### Finding a match for a given mean nearest-neighbour distance in crystals that contain silicon

Which of these 10 crystals that contain silicon has a mean nearest-neighbour distance of 2.50 Å, within 0.03 Å? We calculate the mean nearest-neighbour distance one candidate at a time, using r2SCAN+rVV10 in VASP.

The search starts from the known mean atomic mass of each crystal, listed here.

| candidate | structure | mean atomic mass (u) |
|---|---|---|
| TiPt3Si4 | Pm | 93.2 |
| TaSi2 | P6_222 | 79.0 |
| HfSiGeO6 | P2 | 41.7 |
| SiS2 | CdI2 type | 30.7 |
| HfTiSi2 | Cmmm | 70.6 |
| SiGe3O8 | Cmmm | 31.2 |
| Si5Ge11 | Pm | 58.7 |
| SiPb5O8 | P-1 | 85.1 |
| SiC | wurtzite | 20.0 |
| Zr3Ni2RuSi3 | P3m1 | 64.0 |

For crystals that contain silicon, earlier results show a trend: those with a higher mean atomic mass mostly have a larger mean nearest-neighbour distance. The search uses this.

HfTiSi2 is calculated first and gives 2.63 Å.

Too high, so we look for a lower mean atomic mass. Si5Ge11 has 58.7 u. It gives 2.40 Å.

A linear estimate puts the target at about 63.9 u in mean atomic mass. The nearest candidate left is Zr3Ni2RuSi3, with 64.0 u. Result: 2.50 Å.

This is the crystal that was looked for. The search ends after three runs.